We searched 9 crystals that contain carbon for one with a Young's modulus of 395.1 GPa, within 10.0 GPa, computing the Young's modulus of each candidate in turn with PET-OMAD-S in UPET.

Earlier calculations give the volume per atom of each candidate, listed below.

```json
[
  {"candidate": "Ti4CN3 (P4/mmm)", "volume per atom (Å³)": 9.4},
  {"candidate": "Zr3Hf3Al6C10 (P-3m1)", "volume per atom (Å³)": 11.9},
  {"candidate": "SiSn2C5 (R3m)", "volume per atom (Å³)": 12.2},
  {"candidate": "Si5Ge4SnC2 (Pm)", "volume per atom (Å³)": 17.5},
  {"candidate": "TaSi2C3 (I-4m2)", "volume per atom (Å³)": 11.6},
  {"candidate": "Mo6C5 (C2/m)", "volume per atom (Å³)": 10.7},
  {"candidate": "Ti2VC3 (P-3m1)", "volume per atom (Å³)": 9.5},
  {"candidate": "Zr2Ta2SiC3 (R3m)", "volume per atom (Å³)": 13.3},
  {"candidate": "Ti2W2CN (Imm2)", "volume per atom (Å³)": 12.2}
]
```

In earlier results for crystals that contain carbon, the Young's modulus was mostly lower where the volume per atom was larger. The search uses this as a guide.

We started with SiSn2C5, which gives 122.2 GPa.

Since the result is too low, we chose Ti4CN3, whose volume per atom is smaller at 9.4 Å³, and obtained 431.2 GPa.

A straight line through the last two results puts the target at a volume per atom of about 9.7 Å³. Of the remaining candidates, Ti2VC3 (9.5 Å³) comes nearest, and it gives 400.6 GPa.

The target, 395.1 GPa, is thus matched within the tolerance, and the search ends with this crystal after three runs.